## A crystal with a chosen effective hole mass among crystals of three elements

Using PBEsol in Quantum ESPRESSO, we calculate the effective hole mass of 10 crystals of three elements one after another until one reaches 1.10 mₑ within 0.05 mₑ. We use crystal structures that were previously relaxed with PBE. Earlier calculations report the band gap of all candidates, and the table below summarises these values.

```
candidate          band gap (eV)
Mg4HfN4 (P-43m)             2.24
Zn4CdS5 (R3m)               1.36
CsReS4 (I4_1/amd)           1.14
ScBN2 (P3m1)                2.00
Si2SnC3 (P3m1)              0.68
Zn6Se5S (P3m1)              1.11
K2CuAs (Cmcm)               0.96
LaBO3 (P2_1/m)              4.14
LaScO3 (P3m1)               3.44
Al4AsP3 (R3m)               1.22
```

We rely on earlier results for crystals of three elements, in which a larger band gap mostly accompanies a larger effective hole mass, to select among the candidates. Starting with Si2SnC3, we find an effective hole mass of 0.48 mₑ. The value falls short of the target, and we choose ScBN2, whose band gap is larger at 2.00 eV. It gives 1.09 mₑ. With this result, the search finds the crystal that matches the target of 1.10 mₑ.